# Finding the biaxial strain in the (0001) plane that gives Pt3Te2Se4 (P3m1) a target mean nearest-neighbour distance

Which biaxial strain in the (0001) plane brings the mean nearest-neighbour distance of Pt3Te2Se4 (P3m1) to 2.607 Å, within 0.002 Å? Calculations with rev-vdW-DF2 in VASP 6.6.1 can answer this. The available settings are limited to -2, -1, 0, +1 and +2 %, so the answer has to be taken from among these.

At +2 %, the calculation gives 2.615 Å.

Because stretching a crystal usually moves its atoms apart, and the current value is too high, the appropriate next step is +1 %. The run there gives 2.606 Å.

The result is within the tolerance, which ends the search after two runs.

An interpolation between the runs places 2.607 Å itself near +1.11 %.